# Finding a wanted maximum zone-centre phonon frequency without LO shift among crystals that contain iridium

Which of 11 crystals that contain iridium has a maximum zone-centre phonon frequency without LO shift of 225 cm⁻¹, to within 20 cm⁻¹? We calculate the maximum zone-centre phonon frequency without LO shift one candidate at a time with vdW-DF-cx in SIESTA 5.4.2. The mean nearest-neighbour distance of each candidate is known from previous calculations and is given in the table.

| candidate | mean nearest-neighbour distance (Å) |
|---|---|
| RhIr (P4/mmm) | 2.694 |
| TiIrO4 (Cmmm) | 1.973 |
| KLuIrO4 (I4mm) | 2.071 |
| GaIr (CsCl type) | 2.638 |
| AlIr (CsCl type) | 2.602 |
| MgIr2Si (Heusler) | 2.599 |
| IrO2 (rutile) | 1.955 |
| MgIr2Ge (Heusler) | 2.652 |
| CuIr (P4/mmm) | 2.639 |
| InCuAgIr (Pmmm) | 2.747 |
| CuIr (WC type) | 2.644 |

In earlier results for crystals that contain iridium, a larger mean nearest-neighbour distance usually came with a lower maximum zone-centre phonon frequency without LO shift. The search makes use of this.

The first candidate is MgIr2Si, and its maximum zone-centre phonon frequency without LO shift comes out as 385 cm⁻¹. We need a lower value, so we choose RhIr with its larger mean nearest-neighbour distance of 2.694 Å. It gives 221 cm⁻¹. So this is the crystal that matches the target of 225 cm⁻¹, and the search ends.